This search determines the strain along [0001] under uniaxial stress that brings the mean nearest-neighbour distance of Cd2SeS (P3m1) to 2.619 Å, within 0.001 Å. Calculations use PBE and are performed in CP2K. Runs are available only at the following settings: 0, +1, +2 and +3 %.

First run: setting 0 %, result 2.614 Å.

The current result is too low. It is known that stretching a crystal usually moves its atoms apart. Accordingly, +2 % is chosen next. Result: 2.624 Å.

Assuming a linear dependence between the last two runs gives +1.0 %. The closest setting available, +1 %, yields 2.619 Å.

The tolerance is met. No further runs are made.